Finding the biaxial strain in the (0001) plane that gives Ga4TeSe2S (P3m1) the wanted band gap

At which biaxial strain in the (0001) plane does Ga4TeSe2S (P3m1) have a band gap of 1.123 eV? We accept a deviation of 0.060 eV. The calculations use HSE06 in VASP. The crystal structures were relaxed beforehand with another method, PBE+D3(BJ). The available settings are -4.5, -3, -1.5 and 0 %. No other values can be used.

Run 1 is at −3 %. We get 0.990 eV. This is too low. One run does not show which way to go. So we make a second run at −4.5 %. It gives 0.672 eV. That was the wrong direction. The next run is at 0 %, on the other side. It gives 1.357 eV. We draw a straight line through the last two results. It meets the target at about −1.5 %. We run at −1.5 %, the closest setting we have, and get 1.272 eV. The closest result is 0.990 eV, from −3 %. It is still outside the tolerance. The target 1.123 eV lies between the results for the neighbours −3 % and −1.5 %. A straight line between these results crosses the target at about −2.3 %.

Here are all the runs, listed in the order in which they were done.

```
strain (%)  band gap (eV)
−3                  0.990
−4.5                0.672
0                   1.357
−1.5                1.272
```